I tried to identify which of 12 crystals of three elements has a minimum direct gap matching 5.173 eV within 0.200 eV. For this I ran PBEsol calculations in VASP 6.6.1, one candidate at a time.

The following table shows the mean nearest-neighbour distance of the candidates, as known from earlier calculations.

```
candidate          mean nearest-neighbour distance (Å)
GeSnO3 (Amm2)                                    1.967
Ge2OF5 (C2/m)                                    1.841
LiHSe (Pmc2_1)                                   1.853
Si3GeO8 (Cm)                                     1.776
CsClO4 (P4_2/nmc)                                1.757
CdPb5Se6 (C2/m)                                  2.930
Al5As4P (I-4m2)                                  2.436
Al6GaN7 (R3m)                                    1.897
In6MoO12 (R-3)                                   2.021
HfSnS4 (Pmmn)                                    2.466
Bi2TeO6 (R-3)                                    2.042
LaSF (P4/nmm)                                    2.668
```

Since earlier results for crystals of three elements show that a larger mean nearest-neighbour distance mostly means a smaller minimum direct gap, I used the mean nearest-neighbour distance to decide where to look next.

I began the search with Ge2OF5 and obtained 3.696 eV. Because the result was too low, I looked for a smaller mean nearest-neighbour distance and chose CsClO4 at 1.757 Å. I got 5.667 eV. The straight line through the two most recent results meets the target at a mean nearest-neighbour distance of about 1.778 Å. The nearest candidate still left was Si3GeO8 (1.776 Å), which gave 5.137 eV. That meets the target of 5.173 eV within the tolerance, so this is the crystal I wanted, found after three runs.